Selecting from cadmium-doped crystals that contain carbon a crystal of given change in volume per atom

The task is to find one of 11 cadmium-doped crystals that contain carbon whose change in volume per atom is 1.124 %, within 0.090 %. The change in volume per atom is obtained from calculations with r2SCAN in VASP 6.6.1, made for a single candidate at a time.

Earlier calculations provide the distance to the site's neighbours for every candidate, as collected below.

```
candidate  crystal structure                      defect  mean distance to neighbours (Å)
MgCO3                   R-3c  Cd-doped, cell of 40 atoms                           2.2653
NaCNO                    R3m  Cd-doped, cell of 32 atoms                           2.6063
Cr2AlC              P6_3/mmc  Cd-doped, cell of 32 atoms                           2.7834
SiC              zinc blende  Cd-doped, cell of 54 atoms                           2.1613
CuCSN                 P6_3mc  Cd-doped, cell of 32 atoms                           2.2533
NbAlWC                P6_3mc  Cd-doped, cell of 32 atoms                           2.9786
TiNbAlC                P-6m2  Cd-doped, cell of 32 atoms                           3.0034
Al4C3                   R-3m  Cd-doped, cell of 28 atoms                           2.3127
Hf5Al2C3                R-3m  Cd-doped, cell of 30 atoms                           3.1658
CoCO3                   R-3c  Cd-doped, cell of 40 atoms                           2.2625
SrCO3                   R-3c  Cd-doped, cell of 40 atoms                           2.3510
```

Earlier results for cadmium-doped crystals that contain carbon show that those with a larger distance to the site's neighbours mostly have a smaller change in volume per atom. This guides the choice among the candidates.

A first calculation, for Cd-doped NaCNO, gives 3.102 %.

Since the result exceeds the target, we turn to a larger distance to the site's neighbours and take Cd-doped TiNbAlC, with 3.0034 Å, which gives 1.145 %.

This meets the target 1.124 % within the tolerance, and the search among the crystals concludes after two runs.